Here the pressure is varied until the calculated minimum direct gap of ZrHf2SnO8 (Cmmm) lies within 0.009 eV of 2.713 eV. All runs use PBE in VASP 6.6.1. No runs can be made between the listed settings, which are 0, 1.5, 3 and 6 GPa.

The first run, at 0 GPa, gives 2.696 eV.

With the starting setting at the edge of what is available and its result below the target, the search can only proceed in one direction. It moves to 1.5 GPa, where the calculation returns 2.741 eV.

The search ends without a setting that satisfies the tolerance. Its best result comes from 0 GPa, at 2.696 eV. Since the target of 2.713 eV falls between the values for the adjacent settings 0 GPa and 1.5 GPa, a linear estimate between them puts the matching setting near 0.6 GPa.